The pressure is varied until the calculated band gap of Ga2Cu2Se3S (C2) comes within 0.01 eV of 0.35 eV. All runs use PBEsol in the unnamed plane-wave code. The setting can take only the values 0, 1, 2, 3 and 4 GPa, and no others are available for calculation.

The initial run is made at 4 GPa and gives 0.51 eV. At the limit of the range the value obtained was higher than required. The search therefore moves inward to 2 GPa, for which the calculation gives 0.41 eV. Drawing a straight line through the two latest results gives about 0.8 GPa for the target. The run is made at 1 GPa, the nearest available setting, and yields 0.35 eV. This satisfies the tolerance. In total the search comprised three runs.